**Search among crystals that contain zinc for a target longitudinal speed of sound**

Among 12 crystals that contain zinc, a crystal with a longitudinal speed of sound of 3.851 km/s, within 0.100 km/s, is sought. Calculations with PET-OMat-S in UPET are carried out for one candidate after another.

Earlier calculations provide the volume per atom of every candidate. The values are shown below.

```
candidate            volume per atom (Å³)
Zn6TeSe4S (P3m1)                     24.0
ZnPdO2 (R-3m)                        12.0
MgZnCd2Se2S2 (Fmm2)                  25.6
ZnCu2SiSe4 (I-4)                     21.8
Mg3ZnSi2 (Pn-3m)                     20.4
ZnCd4Te2Se2S (Cm)                    30.0
Zn2TeSe (I-42d)                      26.5
Zn5HgS6 (Pm)                         21.2
Zn3Al3AsP2S3 (Cm)                    21.0
ZnNiSn2 (P-3m1)                      19.7
ZnGeN2 (P3m1)                        12.0
ZnCd3Se4 (P-43m)                     28.2
```

The choice was guided by earlier results for crystals that contain zinc, in which the longitudinal speed of sound is mostly lower where the volume per atom is larger.

The calculation for the first candidate, ZnPdO2, yields 5.331 km/s. A crystal with a larger volume per atom is required, as the last value is too high. ZnNiSn2, whose volume per atom is 19.7 Å³, yields 3.900 km/s. The target of 3.851 km/s is matched within the tolerance by this crystal, and the search was closed after two runs.